At which thickness of a film with (110) faces does the electron affinity of HgS (zinc blende) reach 4.819 eV, to within 0.020 eV? Calculations with PBEsol in VASP 6.6.1 answer the question. The available runs cover 6.3, 8.4, 10.4 and 12.5 Å and nothing in between.

At 12.5 Å, the first calculation yields 5.100 eV.

The search began at one boundary of the settings, where the value proved too high. Moving to the only side left, it tries 8.4 Å and finds 4.829 eV.

This result falls inside the tolerance, and the search stops here.